For LaInSb (I4_1md), the pressure giving a mean nearest-neighbour distance of 3.047 Å, with a tolerance of 0.003 Å, was searched for. The calculations were carried out at the SevenNet-l3i5 level using SevenNet. Runs are available at 0, 0.5, 1, 1.5 and 2 GPa only.

The search was started at 0 GPa. The result was 3.078 Å.

A value that is too high has been obtained up to this point. Since pressure usually brings the atoms closer together, the setting 1 GPa is selected next, and the result is 3.049 Å. The target of 3.047 Å is thus met within the tolerance, and the search is ended after two runs.